### The volume per atom of crystals that contain sulfur: a screening study

The search covers 14 crystals that contain sulfur, with a target volume per atom of 29.35 Å³ and a tolerance of 0.40 Å³. The volume per atom of one candidate at a time is calculated with r2SCAN+rVV10 in the unnamed code.

For every candidate, the mean atomic mass is known in advance, as listed here.

| candidate | mean atomic mass (u) |
|---|---|
| Ti2CS2 (I4/mmm) | 34.4 |
| ZrPtS4 (C2/m) | 69.1 |
| SiPbS4 (P-4m2) | 60.6 |
| VMoS4 (C2/m) | 45.9 |
| SnPbSeS (Pmc2_1) | 109.2 |
| Ni3SO6 (R3) | 30.4 |
| Mo2TeSeS2 (P3m1) | 77.1 |
| CdCu2SnS4 (I-42m) | 60.8 |
| Zn2PbSe2S (P-3m1) | 88.0 |
| Cd4Te2SeS (P4/mmm) | 102.0 |
| GeSb2S4 (R3m) | 63.5 |
| Pb3TeS2 (Cmmm) | 135.6 |
| In4SeS3 (R3m) | 79.3 |
| Sn3Se3S (P2_1/m) | 89.3 |

The choice of candidates follows a trend seen in earlier results for crystals that contain sulfur, where a higher mean atomic mass mostly goes with a larger volume per atom.

The calculation for SiPbS4, chosen first, gives a volume per atom of 23.83 Å³.

The result is too low. The next candidate, Sn3Se3S, has a higher mean atomic mass (89.3 u) and gives 26.15 Å³.

From a straight line through the last two results, the target corresponds to a mean atomic mass of about 128.9 u. The nearest candidate left is Pb3TeS2, with 135.6 u. It gives 29.09 Å³.

The search ends here, since this crystal meets the target within the tolerance.